I tried to determine the share of Sb replaced by As at which BaMg2Sb2 (P-3m1) reaches a volume per atom of 31.639 Å³, allowing a deviation of 0.300 Å³. All runs were done with PET-OMAD-S in UPET. Runs were possible only at 0, 25, 50, 75 and 100 %, so I had to choose from these values.

For a starting point I chose 100 %. This gave 26.501 Å³. The starting setting was already at the limit of the range, and the value was too low, so only one direction was left to search. The run with 50 % gave 28.974 Å³. The last step went the right way but not far enough, so I went further on to 0 %. This gave 31.593 Å³. Since this lies within the tolerance, I took it as the final result and stopped.

For reference, the table gives each of these runs in the sequence I ran them.

| share replaced (%) | volume per atom (Å³) |
|---|---|
| 100 | 26.501 |
| 50 | 28.974 |
| 0 | 31.593 |